The question for BaSrPdO3 (Imm2) is at which pressure its density reaches 6.872 g/cm³, within 0.030 g/cm³. We answer it with PBEsol calculations in VASP 6.6.1. The calculations can be done at 0, 3, 6 and 12 GPa and at no other settings.

The search begins at 0 GPa, with a result of 6.527 g/cm³. Our current value was too low. Physics helps here: pressure raises the density. That fixes the side of the next setting, 6 GPa, and the run there gave 6.882 g/cm³. That result falls inside the tolerance, and the search ends after two runs. For exactly 6.872 g/cm³, interpolation between the runs gives a setting of about 5.83 GPa.